Which of these 12 crystals of space group Pm has a density of 5.01 g/cm³, within 0.30 g/cm³? I answered this with PBE calculations in the unnamed code, one candidate after another. Each candidate is listed with its mean atomic mass, known beforehand.

```
candidate  mean atomic mass (u)
MoS2                       53.4
Zr3TiB4                    45.6
PbO                       111.6
ZrC                        51.6
Al3S4I                     42.0
BaBe5H10                   12.0
MgH2                        8.8
MgW2Br4O4                  70.5
Rb3NaO2                    51.9
Sn3PbS4                    86.4
Al3TlP4                    51.2
HgTe                      164.1
```

Among crystals of space group Pm, a higher mean atomic mass has mostly gone with a higher density in earlier results, so I let that guide which candidate to try.

I start with MgH2, which gives 1.20 g/cm³.

That is too low, so I take a crystal with a higher mean atomic mass: MoS2, with 53.4 u. It gives 4.17 g/cm³.

Going by a straight line through the last two results, the target lies near a mean atomic mass of 66.0 u. The closest remaining candidate is MgW2Br4O4, at 70.5 u, which gives 5.14 g/cm³.

So this is the one, found after three runs.